# Sifting through crystals that contain copper in pursuit of a given mean nearest-neighbour distance

Among 8 crystals that contain copper, is there one whose mean nearest-neighbour distance comes to 2.2022 Å, within 0.0200 Å? The mean nearest-neighbour distance of each candidate is worked out in turn, using PBEsol in SIESTA.

For every candidate, the mean atomic mass is known in advance:

| candidate | structure | mean atomic mass (u) |
|---|---|---|
| In3Cu3Ag4 | Amm2 | 96.66 |
| TlCu2BSe4 | I-4 | 82.27 |
| K2CuPbBr6 | Fm-3m | 82.84 |
| InCuO2 | P3m1 | 52.59 |
| TlCu2S2 | I4/mmm | 79.12 |
| MnCuS2 | R-3m | 45.65 |
| Cu3Pt3SnSb | Pmm2 | 127.04 |
| KCu4S3 | P4/mmm | 48.68 |

Previous results for crystals that contain copper suggest a useful rule: where the mean atomic mass is higher, the mean nearest-neighbour distance is mostly larger too. The search makes use of this.

The search opens with TlCu2BSe4, and the result is 2.2514 Å. The last result is too high. Going to a lower mean atomic mass means TlCu2S2, with 79.12 u, and its result is 2.5255 Å. The result for TlCu2S2 is further from the target than before, against the rule of thumb, which means the mean atomic mass does not tell the whole story. The search goes on regardless. To bring the value down, the next choice has a lower mean atomic mass: KCu4S3, at 48.68 u, giving 2.4357 Å. That is too high, so the next candidate should have a lower mean atomic mass: MnCuS2, with 45.65 u. It gives 2.1924 Å. With that result, the search has found its crystal, after four runs.